Searching crystals that contain bismuth for a given maximum zone-centre phonon frequency without LO shift

Among 16 crystals that contain bismuth, we seek a maximum zone-centre phonon frequency without LO shift of 433.82 cm⁻¹, allowing a deviation of 10.00 cm⁻¹. Calculations with PBE+D3(BJ) in CP2K proceed one candidate at a time.

The following table gives, for every candidate, the mean nearest-neighbour distance known from earlier calculations.

```
candidate          mean nearest-neighbour distance (Å)
LiBiBr4 (C2/m)                                  2.7802
CdSnBiP (R3m)                                   2.6340
BiSb3Te4Se2 (Cm)                                2.9789
InBBiAs (R3m)                                   2.3022
BiSbSe3 (R3m)                                   2.8786
Cd2BiCl (R3m)                                   2.8380
Ga2In2Bi3As (R3m)                               2.7287
AlInBi2 (P3m1)                                  2.7995
Bi2SeO2 (I4/mmm)                                2.5378
BiSbS3 (R3m)                                    2.7538
LiBiI4 (C2/m)                                   3.0012
Ag2Bi3 (P-3m1)                                  3.0236
AlBiSe3 (R3c)                                   2.6063
BaBiS2Br (I4mm)                                 2.9489
CuBiO3 (R-3c)                                   1.9682
Bi2Sb2Te3Se3 (Pm)                               2.9641
```

The choice of the next candidate follows a trend seen in earlier results for crystals that contain bismuth: a larger mean nearest-neighbour distance mostly comes with a lower maximum zone-centre phonon frequency without LO shift.

The search starts with BaBiS2Br. Its maximum zone-centre phonon frequency without LO shift is 258.05 cm⁻¹. We are below the target and move to Bi2SeO2, whose mean nearest-neighbour distance of 2.5378 Å is smaller. This gives 438.30 cm⁻¹. The result meets the target of 433.82 cm⁻¹, so this crystal is the one sought.